Goal: find the share of Ge replaced by Pb at which the gap between filled and empty levels of GeO2 (rutile) reaches 1.2 eV, within 0.1 eV. We run r2SCAN+rVV10 calculations in the unnamed plane-wave code. The setup allows runs at 0, 6.25, 12.5 and 25 % and at no other settings.

At 0 % the calculation returns 2.5 eV.
The first run sits at an end of the available settings and comes out too high. That leaves settings on one side only. Next is 12.5 %, which gives 1.8 eV.
The linear estimate from the last two runs points to 23.2 %. We run at 25 %, the closest setting we have, and get 1.2 eV.
Target reached: 25 % gives 1.2 eV. Total: three runs.